The question is at which pressure the mean nearest-neighbour distance of PtSi4 (Ccce) reaches 2.4241 Å. A tolerance of 0.0020 Å is allowed. Calculations with PET-OMAD-S in UPET 0.3.1 answer it. We can run the calculation at 0, 2.5, 5 and 7.5 GPa, and at no other setting.

At 5 GPa, the first run yields 2.4099 Å. The value so far is too low. We know that pressure usually brings the atoms closer together. The next setting is therefore 0 GPa. It gives 2.4399 Å. A straight line through the last two runs reaches the target at about 2.6 GPa. The nearest available setting is 2.5 GPa. It gives 2.4240 Å. This is within the tolerance. The search ends.